**What share of Cd replaced by Mg gives ZnCd3Te4 (Cm) the band gap we want?**

At which share of Cd replaced by Mg does the band gap of ZnCd3Te4 (Cm) reach 2.4 eV, give or take 0.1 eV? Calculations with evGW0@r2SCAN in VASP 6.6.1 can answer that. These calculations start from structures that had already been relaxed with another method, PBEsol. The possible settings are 0, 33.3, 66.7 and 100 %. Runs at other values are not an option.

To begin with, a run at 66.7 % gives 2.9 eV. That lies above the target. To see which way to go, a second run is made at 100 %, and it gives 3.2 eV.

A straight line through the last two runs reaches the target at about 11 %. The nearest available setting is 0 %, which gives 1.9 eV. On a straight line through the last two points, the target sits at about 38 %. The closest setting available is 33.3 %, with a result of 2.4 eV. This meets the target of 2.4 eV within the tolerance, so no further runs are needed. In all, the search took four runs.